Which of 11 crystals of two elements reaches an elastic constant C44 of 47.4 GPa, within 2.0 GPa? To answer this, the elastic constant C44 is computed with rSCAN in GPAW for one candidate at a time. The following table gives the volume per atom of the candidates, taken from calculations made earlier.

| candidate | structure | volume per atom (Å³) |
|---|---|---|
| AlSb | zinc blende | 29.35 |
| CuCl | zinc blende | 19.22 |
| TlBr | rock salt | 37.04 |
| CuI | zinc blende | 27.69 |
| GaP | zinc blende | 20.54 |
| BaCl2 | fluorite | 33.07 |
| RbI | rock salt | 50.67 |
| CuBr | zinc blende | 22.79 |
| PbSe | rock salt | 29.43 |
| InAs | zinc blende | 28.41 |
| InP | zinc blende | 25.58 |

Since, among crystals of two elements, the elastic constant C44 has mostly been lower where the volume per atom is larger, the workflow takes this into account when choosing the next candidate. The search starts with InAs, and the calculation gives 38.7 GPa. The result falls short of the target, so the search moves to InP, whose volume per atom of 25.58 Å³ is smaller. It gives 46.9 GPa. InP meets the target of 47.4 GPa with 46.9 GPa, after two runs.